The aim is to find, among 11 crystals of space group I4/mmm, one with a density of 5.639 g/cm³ to within 0.300 g/cm³. Candidates are calculated one after another using PET-MAD-S 1.6 in UPET. The table below gives the mean atomic mass of each candidate, which is available in advance.

\begin{tabular}{lr}
\hline
candidate & mean atomic mass (u) \\
\hline
Cu3Au & 96.9 \\
Sr2SnO4 & 51.1 \\
GaPb4 & 179.7 \\
Ta2W3CN4 & 98.1 \\
HfNb2N3 & 67.7 \\
Y2AlIn5 & 97.4 \\
LuNi2B2C & 54.3 \\
ZnAg3Pt4 & 146.2 \\
TiTa2W2C5 & 83.8 \\
Pb4As & 180.7 \\
LaRu2P2 & 80.6 \\
\hline
\end{tabular}

Previous results show a trend within crystals of space group I4/mmm: a higher mean atomic mass mostly goes with a higher density. The search uses this to choose.

1. Calculation begins with Pb4As, which gives 10.141 g/cm³.
2. The value is above the target. Moving to a lower mean atomic mass, the search turns to Ta2W3CN4 (98.1 u), which gives 15.215 g/cm³.
3. For Ta2W3CN4, the result departs from the target instead of approaching it, so the mean atomic mass alone does not decide the outcome. The search goes on. Since the result exceeds the target, the next candidate is Sr2SnO4, with a lower mean atomic mass of 51.1 u. Its result is 5.713 g/cm³.

With a result of 5.713 g/cm³, Sr2SnO4 meets the target of 5.639 g/cm³, and the search ends after three runs.